Selecting from films that contain selenium by band gap

We search 9 films that contain selenium for a band gap of 1.84 eV. The tolerance is 0.10 eV. Candidates are calculated one after the other with PBEsol in VASP 6.6.1.

Known values of mean nearest-neighbour distance from earlier calculations:

| candidate | crystal structure | film | mean nearest-neighbour distance (Å) |
|---|---|---|---|
| MgCdSe2(110) | I-42d | 17.0 Å | 2.5630 |
| Zn5TeSe2S2(100) | Imm2 | 4.0 Å | 2.3165 |
| Gd2SeO2(101) | I4/mmm | 3.6 Å | 2.2785 |
| SnSe(110) | rock salt | 18.9 Å | 2.8652 |
| YSe(001) | rock salt | 14.2 Å | 2.7952 |
| PdSbSe(001) | P2_13 | 9.5 Å | 2.5613 |
| ZnCd2SeS2(100) | Imm2 | 4.1 Å | 2.3416 |
| Mg3TeSeS(11-20) | P3m1 | 4.2 Å | 2.4715 |
| MgBeSe2(11-20) | P3m1 | 9.7 Å | 2.2826 |

This trend holds for films that contain selenium in earlier results: a larger mean nearest-neighbour distance mostly means a smaller band gap. It guides the next choice.

1. A first calculation, for PdSbSe(001), gives 0.00 eV.
2. Below the target, the search moves to a smaller mean nearest-neighbour distance and takes Gd2SeO2(101) (2.2785 Å). This gives 2.00 eV.
3. Linear estimate: a mean nearest-neighbour distance of about 2.3011 Å. Nearest remaining candidate: Zn5TeSe2S2(100), at 2.3165 Å. Result: 1.86 eV.

The tolerance is met. The search is complete after three runs.